At what pressure does the minimum direct gap of MgZn2Cd2S5 (R3m) reach 1.596 eV, within 0.010 eV? Calculations with PBE in the unnamed code answer the question. Runs were possible at a fixed set of values, namely 0, 2, 4 and 6 GPa.

A first run at 0 GPa returns 1.518 eV.

The first run sat at one end of the range of settings, and its result came out too low. That leaves settings on one side only. The next run, at 2 GPa, gives 1.598 eV. This result is close enough to the target of 1.596 eV. The search is over after two runs.